# Reaching a target volume per atom in ScAlO3 (R3c) by varying the strain along [1-100] under uniaxial stress

We want the strain along [1-100] under uniaxial stress at which ScAlO3 (R3c) has a volume per atom of 9.797 Å³. A deviation of up to 0.005 Å³ is acceptable. The calculations use r2SCAN in the unnamed code. Runs are available only at -1, 0, +1 and +2 %.

At 0 %, the first run yields 9.757 Å³.

At this point the value is too low. A known fact helps here: stretching a crystal usually gives it more volume. It points the search toward +1 %. The value for +1 % is 9.794 Å³. The result is close enough to 9.797 Å³. The search is complete after two runs.